## Finding the thickness of a hydrogen-capped film with (001) faces that gives Ge (P4_32_12) a chosen band gap

For Ge (P4_32_12), which thickness of a hydrogen-capped film with (001) faces gives a band gap of 1.445 eV, within 0.030 eV? We answer this with calculations in GPAW 26.7.0, using r2SCAN. Before these calculations, the structures were relaxed with PBEsol. Only the settings 5.3, 7, 8.8 and 10.5 Å are available for calculation.

At 5.3 Å, the starting point, the result is 2.151 eV. With the first setting already at the limit of the range and its result too high, every remaining candidate lies on one side. Next in line is 7 Å, with a result of 1.808 eV.

That was a move in the right direction, though not a large enough one. Going further, to 8.8 Å, gives 1.675 eV. Moving in the same direction, since the last step did not go far enough, we try 10.5 Å and obtain 1.465 eV. Since this is close enough to 1.445 eV, the search ends at this point.

For reference, the runs are gathered below in the sequence in which they were performed.

| thickness (Å) | band gap (eV) |
|---|---|
| 5.3 | 2.151 |
| 7 | 1.808 |
| 8.8 | 1.675 |
| 10.5 | 1.465 |